The aim is to find the biaxial strain in the (0001) plane at which the minimum direct gap of MnSbS3 (R-3) comes to 0.571 eV, within 0.004 eV, using vdW-DF-C09 calculations in SIESTA. All calculations start from structures relaxed with rVV10. Calculations can be carried out only at the following settings: -2.4, -1.6, -0.8 and 0 %.

A first run at -0.8 % yields 0.544 eV. This is too low, and one run does not show which way to go, so a second run is made at -1.6 %. It gives 0.573 eV. This meets the target of 0.571 eV within the tolerance, and no further runs are needed after two runs. By interpolation, the setting for exactly 0.571 eV is about -1.545 %.